Selection from crystals that contain titanium by degree of spin polarisation near the Fermi level

For 11 crystals that contain titanium, the aim was to find one with a degree of spin polarisation near the Fermi level of 84 %, within 3 %. The degree of spin polarisation near the Fermi level was obtained one candidate at a time, with LDA in VASP. Before these calculations, the structures were relaxed with PBEsol.

For each candidate, the mean atomic mass, which was known beforehand, is given in the following table.

```
candidate   structure  mean atomic mass (u)
TiNbO4          I-4m2                    34
Hf2Ti2CrN5       Imm2                    57
TiNbCrN3         P3m1                    39
TiCrN2         P4/mmm                    32
Ti3AlCo4        Im-3m                    51
TiVO4            Cmmm                    27
TiMnSi2        Pmn2_1                    40
ZrTiCrN3         P3m1                    39
TiAu          WC type                   122
TiAu             Pmma                   122
TiVO4           I-4m2                    27
```

Earlier results for crystals that contain titanium show that those with a higher mean atomic mass mostly have a lower degree of spin polarisation near the Fermi level, and this was used to guide the choice of candidates. For TiAu (WC type), the first candidate, the degree of spin polarisation near the Fermi level came out as 2 %. To bring the result up, TiVO4 (Cmmm) was taken next, as its mean atomic mass of 27 u is lower. It gave 83 %. With this value the target of 84 % is reached within the tolerance, and this crystal was taken as the answer after two runs.